Pressure needed for a given maximum zone-centre phonon frequency without LO shift in CdCu2SiSe2S2 (Fmm2)

Question: at which pressure does the maximum zone-centre phonon frequency without LO shift of CdCu2SiSe2S2 (Fmm2) reach 481.5 cm⁻¹, within 0.7 cm⁻¹? Calculations with HSE06 in the unnamed code answer it. The accessible settings are limited to 0, 0.5, 1 and 2 GPa.

Starting at 0 GPa, the result is 479.6 cm⁻¹. Since the first run sat at one end of the range and came out too low, only the settings on the opposite side are left. 0.5 GPa is next and gives 483.2 cm⁻¹. Neither 0 GPa nor 0.5 GPa, which are neighbours, gives a result within the tolerance of the target, although 481.5 cm⁻¹ lies between their results. The best is 0.5 GPa at 483.2 cm⁻¹. Interpolating linearly gives about 0.26 GPa for the target.